Searching crystals of space group Cm for a wanted effective electron mass

Which of 10 crystals of space group Cm has an effective electron mass of 0.15 mₑ, within 0.01 mₑ? To find out, we run rev-vdW-DF2 calculations in VASP, one candidate per run. For the structures, we used ones already relaxed with PBE, a separate method from the one used here.

So we start from what earlier calculations give for the band gap of each candidate:

```
candidate,band gap (eV)
Y2Sc3AlN6,0.295
ScAlGa2In2N6,1.180
ScAl2GaIn2N6,1.430
ScGa3In2N6,0.964
Al5GaN6,3.603
YAl2In2N5,1.152
YScGa4N6,2.520
SiC11,2.102
ScAl3In2N6,1.669
Y2Sc3GaN6,0.452
```

Here is what guides the choice: among crystals of space group Cm, a larger band gap mostly goes with a larger effective electron mass, going by earlier results.

Our first calculation is for YScGa4N6, which comes to 0.42 mₑ.

The result exceeds the target, and the search turns to a smaller band gap. The choice is ScGa3In2N6, at 0.964 eV, which yields 0.14 mₑ.

Here we have it: this crystal is the one we wanted.